Calculations with r2SCAN+rVV10 in VASP were run to find the biaxial strain in the (0001) plane that brings the band gap of Al2SeS (P-6m2) to 1.64 eV, within 0.01 eV. At present, runs can be set up at -2.25, -1.5, -0.75 and 0 % only.

The first run, at -0.75 %, gives 1.59 eV. The result falls short of the target. To find which way to move, a second run is made at -2.25 %, with 1.70 eV. According to a straight line through the last two runs, about -1.43 % should meet the target. The run at -1.5 %, the closest setting, gives 1.65 eV. Since the result falls within the tolerance of the target, the search ends.